The question is at which share of Ti replaced by Nb the lattice parameter c of HfTi3O8 (C222) reaches 5.7280 Å, within 0.0100 Å. Calculations with SevenNet-0 in SevenNet 0.13.0 are used to answer it. No settings other than 0, 33.3, 66.7 and 100 % could be computed in this series.

At 0 %, the result was 5.4581 Å.

Because the first run was made at the extreme setting and its result was too low, the search can proceed in one direction only. The run at 66.7 % followed and gave 5.6287 Å.

The result moved towards the target without reaching it. A run further on, at 100 %, gave 5.7223 Å.

This result falls within the accepted tolerance around the target of 5.7280 Å. No further setting was tested.